I looked for the biaxial strain in its plane that brings the minimum optical phonon frequency of TaS2 (single layer) to 218 cm⁻¹, within 1 cm⁻¹, using PBE in CP2K 2026.2. Keep in mind that runs are only possible at -2, -1, 0, +1 and +2 %, so the answer has to be one of those settings.

I started at +2 % and got 207 cm⁻¹. Since the first run used an extreme setting and its value was too low, the search can only move one way from there. The next run, with +1 %, gave 213 cm⁻¹. The linear estimate from the last two runs is about +0.2 %. I used the nearest available setting, 0 %, and got 218 cm⁻¹. That sits within the tolerance of the target, so no further runs are needed. Total: three runs.

Here are all the runs described above, in the order I ran them:

```
strain (%)  min. optical phonon at Γ (cm⁻¹)
2                                       207
1                                       213
0                                       218
```